The aim is the shear strain between [001] and [110] that brings the electron mean free path at 300 K of Ir (fcc) to 7.92 nm within 0.07 nm. The calculations use r2SCAN in the unnamed plane-wave code. Calculations are available only at 0, +2.25, +4.5 and +6.75 %.

Starting at 0 %, we obtain 8.52 nm. At the extreme setting the first result was too high, which leaves settings on one side only. The next run, at +2.25 %, gave 8.37 nm. The last step moved in the right direction but not far enough, so the next run is at +4.5 %, further on. It gives 7.91 nm. This value falls within the tolerance, and no further runs are needed. Interpolation between the runs places the exact value of 7.92 nm at about +4.45 %.